Crystals of space group R-3m: which one has the wanted effective electron mass

The question is which of 10 crystals of space group R-3m has an effective electron mass of 0.37 mₑ, within 0.01 mₑ. The effective electron mass is calculated with LDA in FLEUR MaX-R8.1, one candidate at a time. Before these calculations, all structures had been relaxed with PBE. Previously calculated values of the band gap are shown below. Each row is one candidate.

| candidate | band gap (eV) |
|---|---|
| LiBiO2 | 1.11 |
| Hf5SiN8 | 0.92 |
| CsLuS2 | 1.89 |
| NaBiO2 | 0.91 |
| SiGe5N8 | 1.96 |
| Ba2TeO | 0.95 |
| NaLuS2 | 2.11 |
| RbLuS2 | 2.10 |
| Li4SeS | 2.83 |
| KLuS2 | 2.13 |

Among crystals of space group R-3m, a larger band gap usually goes with a larger effective electron mass. The search uses this to pick the next candidate.

First, CsLuS2 is calculated. It gives 0.45 mₑ. The value is too high. The next crystal, LiBiO2, has a smaller band gap of 1.11 eV. The result is 0.37 mₑ. This crystal meets the target. No further candidates were checked.